We want the volume per atom of Si5GeSn2 (Cm) to be 23.737 Å³, within 0.010 Å³. The question is which strain along [001] under uniaxial stress gives this. Calculations with PBEsol in GPAW answer it. A calculation is possible at 0, +0.8, +1.6 and +2.4 %, but at no other setting.

Start with 0 %. The calculation returns 23.577 Å³.

We have a value that is too low. It is known that stretching a crystal usually gives it more volume. This points to +1.6 % as the next setting. That run gives 23.734 Å³.

The target of 23.737 Å³ is reached within the tolerance. The search ends after two runs.